The aim is to find the strain along [1-100] under uniaxial stress that brings the volume per atom of MgAlInO4 (R3m) to 11.620 Å³, within 0.006 Å³. Each run is a SevenNet-0 calculation in SevenNet. For reference, the available settings are -1, 0, +1 and +2 %, and no others.

At 0 %, the first calculation yields 11.548 Å³.

So far the result is too low, and stretching a crystal usually gives it more volume. The search therefore continues with +2 %, and the value becomes 11.623 Å³.

The result meets the target within the tolerance, which ends the search after two runs.